Among 13 films with (110) faces, one with an ionisation energy within 0.10 eV of 5.00 eV is sought. Calculations are performed with PBEsol in the unnamed code for a single candidate at a time.

For each candidate, the band gap is available from earlier calculations. The values are as follows.

| candidate | crystal structure | film | band gap (eV) |
|---|---|---|---|
| Th5Si5S4O16(110) | – | 13 Å, S at the surface | 2.083 |
| Mg5Zn5Te6Se4(110) | – | 11 Å, Se at the surface | 1.708 |
| GaP(110) | zinc blende | 15.4 Å | 0.996 |
| TiO2(110) | – | 10 Å, O at the surface | 1.440 |
| Mg2As2O7(110) | C2/m | 15.3 Å | 3.423 |
| SrPbF4(110) | – | 8 Å, Pb at the surface | 4.394 |
| Sr2MgSb2(110) | Cmc2_1 | 9.2 Å | 0.785 |
| Mg2V2O7(110) | C2/m | 15.1 Å | 2.612 |
| Be5Sn5Sb4P6(110) | – | 10 Å, Sb at the surface | 0.432 |
| In2SbAs(110) | I-42d | 11.2 Å | 0.616 |
| AlWO4(110) | C2/m | 9.7 Å | 1.012 |
| CdGeAs2(110) | I-42d | 8.4 Å | 0.560 |
| Hg5Te3Se2(110) | – | 12 Å, Se at the surface | 0.222 |

The choice of candidates is guided by earlier results for films with (110) faces, in which a larger band gap mostly accompanies a higher ionisation energy. TiO2(110) is calculated first. Its ionisation energy is 7.42 eV. The value is above the target. A smaller band gap is therefore sought, and Hg5Te3Se2(110) (0.222 eV) is calculated next, giving 5.08 eV. This crystal therefore meets the target of 5.00 eV, and the search concludes after two runs.